The substitution energy across point defects in crystals that contain gallium and how to locate a target value

The task is to find, among 11 point defects in crystals that contain gallium, one whose substitution energy is 2.8 eV to within 0.2 eV. Each candidate is calculated in turn with LDA in VASP. Earlier calculations provide the change in volume per atom for all candidates, listed here.

\begin{tabular}{lrrr}
\hline
candidate & crystal structure & defect & change in volume (\%) \\
\hline
ScAl2GaO6 & R3 & Si-doped, cell of 40 atoms & -0.69 \\
Al5Ga3N8 & Cm & Zn-doped, cell of 32 atoms & 0.28 \\
Al2GaP3 & P3m1 & Zn-doped, cell of 24 atoms & -0.33 \\
GaInSb2 & R3m & As-doped, cell of 28 atoms & -1.46 \\
GaInN2 & P3m1 & Si-doped, cell of 36 atoms & -2.53 \\
AlGaIn4As6 & P3m1 & Sn-doped, cell of 36 atoms & 0.82 \\
GaAlN2 & P-4m2 & Si-doped, cell of 32 atoms & 5.16 \\
GaInO3 & P6\_3/mmc & Si-doped, cell of 30 atoms & -2.72 \\
Ga3InO6 & R3 & Si-doped, cell of 40 atoms & 0.04 \\
Ga4AsP3 & P-4m2 & Al-doped, cell of 32 atoms & 0.22 \\
BaMg14Ga & Amm2 & Ag-doped, cell of 32 atoms & -0.75 \\
\hline
\end{tabular}

Earlier results for point defects in crystals that contain gallium show that those with a larger change in volume per atom mostly have a higher substitution energy. We use this to guide the choice.

We begin with Si-doped Ga3InO6, which gives -0.4 eV.

We fell short, so next comes Zn-doped Al5Ga3N8, whose change in volume per atom of 0.28 % is larger. Its result is 2.7 eV.

That is within the tolerance, so this crystal is the one we wanted.